Sought: the biaxial strain in its plane at which WSeS (single layer) has a mean nearest-neighbour distance of 2.489 Å, within 0.001 Å. Calculations with PBE in SIESTA 5.4.2. Runs are possible only at -2, -1, 0, +1 and +2 %.

First run at 0 % gives 2.482 Å. +2 % comes next, because the value is too low and stretching a crystal usually moves its atoms apart. It yields 2.497 Å. A straight line through the last two runs reaches the target at about +0.9 %. The nearest available setting, +1 %, gives 2.489 Å. That matches 2.489 Å within tolerance, and the search stops here, after three runs.